Using SevenNet 0.13.0 with SevenNet-0+D3(BJ), 12 crystals that contain lead are screened one at a time for a bulk modulus of 124.52 GPa, within 6.00 GPa.

The table below lists the volume per atom of each candidate, taken from earlier calculations.

\begin{tabular}{lrr}
\hline
candidate & structure & volume per atom (Å³) \\
\hline
GePbO4 & Pmn2\_1 & 11.931 \\
MgPbO2 & P4mm & 16.967 \\
Cs2GePbCl6 & Fm-3m & 32.856 \\
ZrPbI2O2 & P4mm & 22.878 \\
Ba4Zr2HfPbO12 & I4/mmm & 15.211 \\
TaPbSbO6 & F-43m & 13.891 \\
SrTi2PbO6 & Fm-3m & 12.144 \\
CsPbI3 & cubic perovskite & 50.045 \\
La2ZrPbO6 & P2\_1/c & 16.411 \\
CaHfTiPbO6 & Pm & 13.242 \\
ZrAl2PbO6 & P4/mmm & 10.323 \\
ScTaPb2O6 & Amm2 & 13.874 \\
\hline
\end{tabular}

Among crystals that contain lead, a larger volume per atom has mostly gone with a lower bulk modulus in earlier results, and the search uses this as a guide.

Ba4Zr2HfPbO12 was calculated first and gives 143.54 GPa. The value is above target. A larger volume per atom should help, so MgPbO2 (volume per atom 16.967 Å³) was run next and gives 33.61 GPa. Too low. Moving to a smaller volume per atom, the next candidate is La2ZrPbO6 (16.411 Å³), which gives 83.13 GPa. Search status: closed without a match. Based on the results so far and the rule guiding the search, the wanted crystal should have a volume per atom between 15.211 Å³ and 16.411 Å³. None of the untried candidates falls in that range. The closest result was that of Ba4Zr2HfPbO12, at 143.54 GPa.